To find the pressure that gives WPb3O6 (Fm-3m) a density of 9.504 g/cm³ (within 0.020 g/cm³), I ran a series of r2SCAN calculations in VASP 6.6.1. The set of settings is fixed at 0, 1.5, 3 and 6 GPa, and runs outside that set are not possible.

A first run at 0 GPa comes out at 9.390 g/cm³. The value so far is too low. Since pressure raises the density, the next setting to try is 3 GPa, which gives 9.614 g/cm³. Fitting a straight line to the last two runs gives roughly 1.5 GPa. Taking the nearest available setting, 1.5 GPa, the result is 9.504 g/cm³. That falls within the tolerance around the target, which ends the search.